Choosing the biaxial strain in the (11-20) plane that gives BP (wurtzite) a target volume per atom

At which biaxial strain in the (11-20) plane does BP (wurtzite) reach a volume per atom of 11.680 Å³, within 0.020 Å³? This is answered with r2SCAN calculations in the unnamed plane-wave code. Only the settings 0, +0.75, +1.5 and +2.25 % are available for calculation.

At +2.25 %, the first run yields 12.162 Å³.

The search has so far given a value that is too high. We used the fact that stretching a crystal usually gives it more volume to choose the next setting. That setting is +1.5 %. The result is 11.997 Å³.

The last two runs, joined by a straight line, point to about +0.06 %. The closest available setting, 0 %, gives 11.673 Å³.

This result matches the target of 11.680 Å³ within the tolerance. The search ends here, after three runs.